## Finding the pressure that gives Cu3AsSe3S (R3m) a target lattice parameter a

We want to find the pressure at which Cu3AsSe3S (R3m) has a lattice parameter a of 7.685 Å, to within 0.007 Å, using HSE12s in the unnamed plane-wave code. The settings open to us are 0, 1, 2 and 4 GPa, and no runs are possible in between.

The first run, at 0 GPa, gives 7.826 Å. Our current value is too high. Physics points the way here: pressure usually shortens the lattice parameters. Following that, we moved to 1 GPa and obtained 7.786 Å. From a straight line through the previous two points, the target should lie at roughly 3.5 GPa. Running at the nearest setting, 4 GPa, gives 7.685 Å. The result is within the tolerance, which completes the search after three runs.

Below, each run mentioned in the text appears once, in the same order as it was made.

```
pressure (GPa),a (Å)
0,7.826
1,7.786
4,7.685
```